Goal: find the thickness of a film with (100) faces at which the electron affinity of SiO2 (P4_2/mnm) reaches 4.42 eV, within 0.01 eV. Calculations with optB88-vdW in SIESTA 5.4.2 answer this. We can run at 4.2, 6.4, 8.5 and 10.6 Å, nothing in between.

A first calculation at 4.2 Å yields 4.68 eV. First run at an end of the range: too high. Remaining settings all lie on one side, and 6.4 Å is next, with 4.57 eV. The last change moved toward the target without reaching it, so 8.5 Å is next and gives 4.48 eV. Moving further in the same direction, to 10.6 Å, gives 4.42 eV. The search ends with this run, as the result lies within the tolerance.

Full run list, in order:

| thickness (Å) | electron affinity (eV) |
|---|---|
| 4.2 | 4.68 |
| 6.4 | 4.57 |
| 8.5 | 4.48 |
| 10.6 | 4.42 |